The task is to find which of 10 crystals that contain cadmium has a Debye temperature of 212.50 K, within 8.00 K. The Debye temperature is computed with r2SCAN in the unnamed plane-wave code, one candidate at a time.

For each candidate the mean atomic mass is known in advance. The values are as follows.

\begin{tabular}{lrr}
\hline
candidate & structure & mean atomic mass (u) \\
\hline
RbCdF3 & cubic perovskite & 50.97 \\
Mg2ZnCdO4 & Amm2 & 36.30 \\
Na2SrCdSb2 & Pmc2\_1 & 81.59 \\
MgZn2CdO4 & Amm2 & 41.43 \\
Mg2ZnCdO4 & P4/mmm & 36.30 \\
MgCdO2 & P3m1 & 42.18 \\
HgCdTe2 & R3m & 142.05 \\
GaInCdTe4 & I-4 & 115.34 \\
ZnCd3Te2S2 & Cmm2 & 90.24 \\
AlCd2Cu5 & I4/mmm & 71.19 \\
\hline
\end{tabular}

Earlier results for crystals that contain cadmium show that those with a higher mean atomic mass mostly have a lower Debye temperature. We use this to guide the choice of the next candidate. Starting with HgCdTe2, we obtain 146.98 K. Too low. We move to a crystal with a lower mean atomic mass, namely GaInCdTe4 (115.34 u), which gives 173.61 K. According to a straight line through the two most recent results, the target corresponds to a mean atomic mass of about 76.33 u. The candidate closest to this value is AlCd2Cu5, with 71.19 u, and it produces 318.48 K. That is above the target, so the next candidate should have a higher mean atomic mass: ZnCd3Te2S2, whose mean atomic mass is 90.24 u. It gives 200.02 K. The last two results, joined by a straight line, indicate a mean atomic mass of about 88.23 u. The next candidate is therefore Na2SrCdSb2, whose mean atomic mass of 81.59 u is closest, and the calculation gives 200.96 K. Based on the results so far and the rule used to guide the search, the crystal we want should have a mean atomic mass between 71.19 u and 81.59 u. None of the remaining untried candidates falls in that range. The closest result was that of Na2SrCdSb2, at 200.96 K.